# Searching crystals of space group P-3m1 that contain carbon for a given elastic constant C33

Which of 10 crystals of space group P-3m1 that contain carbon has an elastic constant C33 of 273.69 GPa, to within 7.00 GPa? We calculate the elastic constant C33 for one candidate at a time, using PET-OMAD-S in UPET 0.3.1. From earlier calculations we have the formation energy for each candidate. These values are shown below.

```
candidate	formation energy (eV/atom)
Si2C	1.0206
Zr3Hf3Al6C10	-0.6125
NbPbC2	0.7698
MgTl2C2	1.2601
HfTa5C6	-0.7646
TaNb2C3	-0.6513
Ti2VCN2	-1.3869
Nb2VC3	-0.5623
Hf2TiC3	-0.9490
ZrMo3C2N2	-0.3493
```

Earlier results for crystals of space group P-3m1 that contain carbon show that formation energy and elastic constant C33 mostly move in opposite directions, so that a higher formation energy tends to go with a smaller value of elastic constant C33. We use this to guide the choice among the candidates. First we calculate HfTa5C6 and obtain an elastic constant C33 of 447.79 GPa. This is too high, so we turn to a crystal with a higher formation energy: NbPbC2, whose formation energy is 0.7698 eV/atom. It gives 271.13 GPa. With this result the search ends, since the crystal matches the target of 273.69 GPa.